This memo describes a search among 14 films that contain scandium for a crystal whose surface energy is 1.211 J/m², within 0.080 J/m². Each candidate is calculated in turn with r2SCAN in VASP. The following table gives the mean nearest-neighbour distance of the candidates, based on earlier calculations.

\begin{tabular}{lrrr}
\hline
candidate & crystal structure & film & mean nearest-neighbour distance (Å) \\
\hline
YSc4N5(100) & I4/m & 7.2 Å & 2.11 \\
LaScGe(100) & I4/mmm & 6.5 Å & 2.96 \\
LiScO2(001) & P4\_12\_12 & 8.2 Å & 1.92 \\
Sc2AlIn3N6(010) & C2/m & 4.8 Å & 2.12 \\
ScAlO3(11-20) & R3c & 7.6 Å & 1.89 \\
ScSn3(0001) & P6\_3/mmc & 8.4 Å & 3.06 \\
ScInN2(010) & Pmmn & 6.9 Å & 2.25 \\
ScIn2N3(100) & Cmc2\_1 & 10.7 Å & 2.10 \\
Sc5GaN6(010) & C2/m & 9.4 Å & 2.08 \\
Sc4InN5(010) & Immm & 9.0 Å & 2.22 \\
ScTaN2(11-20) & P6\_3/mmc & 4.6 Å & 2.02 \\
Mg2Sc(10-10) & P6\_3/mmc & 8.3 Å & 3.16 \\
ScCd3(0001) & P6\_3/mmc & 7.2 Å & 3.06 \\
Sc2AlIn2N5(100) & C2/m & 13.7 Å & 2.14 \\
\hline
\end{tabular}

Among films that contain scandium, a larger mean nearest-neighbour distance has mostly gone together with a lower surface energy in earlier results, and the search uses this to choose the next candidate.

1. A first calculation for Sc2AlIn2N5(100) gives a surface energy of 2.772 J/m².
2. That is too high. A candidate with a larger mean nearest-neighbour distance is needed, so ScSn3(0001) (3.06 Å) comes next and gives 0.370 J/m².
3. Since the value is too low, the next choice is ScInN2(010), with a smaller mean nearest-neighbour distance of 2.25 Å. The result is 1.113 J/m².
4. That is too low. A candidate with a smaller mean nearest-neighbour distance is needed, so Sc4InN5(010) (2.22 Å) comes next and gives 1.248 J/m².

That value is close enough to 1.211 J/m², so this crystal is the one sought, found after four runs.